To find the strain along [11-20] under uniaxial stress that brings the density of Al2Ga3Sb5 (R3m) to 4.85 g/cm³ within 0.01 g/cm³, runs with PBE in VASP are made at several settings. Runs could be performed at -1.5, 0, +1.5 and +3 % and at no other settings.

The first run, at 0 %, gives 4.81 g/cm³.

The value so far was too low. Since stretching a crystal usually lowers its density, the next run moved to -1.5 %, which gave 4.85 g/cm³.

The result falls within the tolerance, which concluded the search.